Aim: among 10 crystals that contain aluminium, find one with an effective electron mass of 0.316 mₑ (tolerance 0.020 mₑ). Each candidate is calculated in turn with PBE, using ABINIT 10.8.3.

From previous calculations, the band gap of each candidate is as follows.

```
candidate,band gap (eV)
AlGa3As2P2 (R3m),0.953
Al3SbAs2 (P3m1),0.576
LuSc2AlO6 (R3),4.387
AlGa2N3 (P3m1),2.174
LuScAl2O6 (P-3m1),3.879
Na2AlInSi4O12 (C2),4.252
YAlO3 (cubic perovskite),2.870
Al2Ga2GeO8 (Cm),2.756
AlGaAg2S4 (Aem2),0.354
Al5As3P2 (R3m),1.407
```

Within crystals that contain aluminium, earlier results suggest that a larger band gap mostly means a larger effective electron mass. Candidates picked with that in mind.

For AlGa2N3, taken first, the calculated effective electron mass is 0.212 mₑ.

Since the last result is too low, tried YAlO3 (a larger band gap, 2.870 eV) and got 0.468 mₑ.

A straight line through the last two results puts the target at a band gap of about 2.457 eV. Nearest of those left is Al2Ga2GeO8, at 2.756 eV, and it gives 0.324 mₑ.

Match found: this is the crystal that was looked for. Search closed.